### Looking through crystals that contain cadmium for a suitable mean nearest-neighbour distance

Using VASP with optB86b-vdW, the mean nearest-neighbour distance is calculated for one candidate at a time, to find which of 8 crystals that contain cadmium has a value of 2.270 Å, within 0.020 Å.

Each candidate's mean atomic mass is known in advance and appears in the table below.

<table>
<tr><th>candidate</th><th>structure</th><th>mean atomic mass (u)</th></tr>
<tr><td>LiCd2Pt</td><td>Heusler</td><td>106.7</td></tr>
<tr><td>TiCdTeO2</td><td>P4/mmm</td><td>64.0</td></tr>
<tr><td>Li2CdIr</td><td>F-43m</td><td>79.6</td></tr>
<tr><td>CdS</td><td>wurtzite</td><td>72.2</td></tr>
<tr><td>MgCd3Se4</td><td>P-43m</td><td>84.7</td></tr>
<tr><td>TaCd2SbAs4</td><td>Pmm2</td><td>103.4</td></tr>
<tr><td>TiCdSeO2</td><td>P4/mmm</td><td>54.2</td></tr>
<tr><td>CdBiClO2</td><td>P2_1/m</td><td>77.8</td></tr>
</table>

For crystals that contain cadmium, previous calculations suggest that a higher mean atomic mass usually goes together with a larger mean nearest-neighbour distance. The search made use of this trend. For the first candidate, TaCd2SbAs4, the calculated mean nearest-neighbour distance is 2.568 Å. The result lies above the target, so Li2CdIr is tried next, as its mean atomic mass is lower (79.6 u). It gives 2.722 Å. The result for Li2CdIr does not follow the rule of thumb and lies further from the target. This means that other things besides the mean atomic mass play a part, and the search goes on. Since the result is above the target, a crystal with a lower mean atomic mass is chosen next. This is TiCdSeO2, whose mean atomic mass is 54.2 u, and it gives 2.228 Å. The value is too low. The next choice is therefore TiCdTeO2, which has a higher mean atomic mass of 64.0 u, and its result is 2.282 Å. This is within the tolerance of the target, so this crystal is the one that was looked for.